Which of 10 crystals that contain zirconium has a mean nearest-neighbour distance of 2.241 Å, within 0.030 Å? We calculated the mean nearest-neighbour distance with PBE in Quantum ESPRESSO, one candidate at a time. The candidates and their previously known mean atomic mass are as follows.

```
candidate    structure  mean atomic mass (u)
ZrSi5N8            I-4                    25
Zr2TiO6          P-3m1                    36
Zr4Co4Bi3Sb      P-43m                   112
Zr2SiPb         Pmn2_1                   104
ZrPtSi            Pnma                   105
Zr2NbN3           Cmcm                    53
Zr2HfTiO8         Cmmm                    45
ScZr3Si4          Imm2                    54
ZrMnInAu          P4mm                   114
LiZr2SbO6       P4/mmm                    41
```

Earlier results establish a tendency within crystals that contain zirconium: those with a higher mean atomic mass mostly have a larger mean nearest-neighbour distance. The candidates were chosen with this in mind. For ZrMnInAu, the first candidate, the calculation yields 2.886 Å. Since the result is too high, Zr2NbN3, whose mean atomic mass is lower at 53 u, was calculated next, giving 2.241 Å. The result lies within the tolerance, and this crystal is therefore the one sought.